Which of 13 crystals of space group Cmcm has a density of 5.88 g/cm³, within 0.10 g/cm³? Candidates were calculated one at a time with r2SCAN in the unnamed code. The table below lists the known mean atomic mass of each candidate.

| candidate | mean atomic mass (u) |
|---|---|
| Ti3Ru | 61.17 |
| Zr2HfAlN | 80.39 |
| MgGeO3 | 28.99 |
| ZrNi | 74.96 |
| VBiSe4 | 95.97 |
| ZrAl | 59.10 |
| MgSnO3 | 38.20 |
| Ba2SrO3 | 68.38 |
| YGa2N3 | 45.06 |
| MgSiO3 | 20.08 |
| ZrCu | 77.39 |
| ZnGe2O5 | 36.33 |
| ZrSi2 | 49.13 |

For crystals of space group Cmcm, a higher mean atomic mass had mostly gone with a higher density in earlier results, and this was used to decide which candidate to try.

For MgSiO3, the first candidate, the density came out as 4.10 g/cm³.

Since the value fell short of the target, ZrAl, with its higher mean atomic mass of 59.10 u, was taken next, giving 5.00 g/cm³.

Being too low, the result pointed to a higher mean atomic mass. ZrCu (77.39 u) was calculated next and gave 7.39 g/cm³.

A straight line through the last two results put the target at a mean atomic mass of about 65.83 u. Of the candidates left, Ba2SrO3 came nearest, at 68.38 u, and gave 5.88 g/cm³.

That result was within the tolerance, and the search among the crystals ended with this one.